Search over biaxial strain in the (001) plane for a target in-plane stress in AlRu (CsCl type)

To find the biaxial strain in the (001) plane at which the in-plane stress of AlRu (CsCl type) comes to −6.95 GPa within 0.70 GPa, we ran PBEsol calculations in VASP 6.6.1. Runs were only possible at -2, -1, +1 and +2 %.

Starting at −1 %, we obtained −3.43 GPa.

Because more stretching needs more tensile stress and the last result was too high, the next setting followed directly: −2 %. Its run gave −7.10 GPa.

That result met the target of −6.95 GPa, and no further runs were made.

Between the runs, interpolation placed exactly −6.95 GPa at about −1.96 %.